Which thickness of a film with (110) faces puts the electron affinity of ZnS (zinc blende) at 3.569 eV, allowing 0.030 eV either way? Runs with PBE in SIESTA provide the answer. Runs were possible at a fixed set of values, namely 3.9, 7.7, 11.6 and 15.4 Å.

The first run, at 15.4 Å, gives 3.782 eV. The first result, from an end of the range, was too high. All remaining settings lie on one side of it. The next choice is 7.7 Å. That run returns 3.564 eV. That is within the tolerance, so the search ends here.